Finding the right thickness of a film with (11-20) faces for a chosen density of states near the Fermi level in TiWN2 (P-6m2)

The question is simple: for which thickness of a film with (11-20) faces does the density of states near the Fermi level of TiWN2 (P-6m2) come to 0.76 states/eV per atom, within a margin of 0.01 states/eV per atom? Calculations with PBEsol in GPAW supply the answer. Any answer has to come from a short list, since runs are available at 4.3, 5.7, 7.1 and 8.5 Å and nowhere in between.

A first calculation at 4.3 Å comes out at 0.78 states/eV per atom. The search began at an extreme setting, and the result came out too high. That leaves settings on one side only. Trying 7.1 Å next gives 0.68 states/eV per atom.

With the target caught between the runs at 4.3 Å and 7.1 Å, the natural next step is 5.7 Å, between the two, which yields 0.76 states/eV per atom. This falls within the tolerance of the target, and the search ends after three runs.